**Adjusting share of O replaced by Cl to set the lattice parameter c of BiVO4 (I4_1/a)**

Target: lattice parameter c of BiVO4 (I4_1/a) equal to 11.676 Å, tolerance 0.008 Å. Variable: share of O replaced by Cl. Method: MACE-MPA-0+D3(BJ). Program: MACE 0.3.16. Runs are available only at the following settings: 0, 3.12, 6.25 and 12.5 %.

The first run is made at 6.25 % and gives 11.729 Å.

This is above the target. One run does not show in which direction to move, so a second run is made at 3.12 %. It gives 11.701 Å.

Assuming a linear dependence between the last two runs gives 0.3 %. The closest setting available, 0 %, yields 11.680 Å.

The result agrees with the target of 11.676 Å within the tolerance. The search is complete after three runs.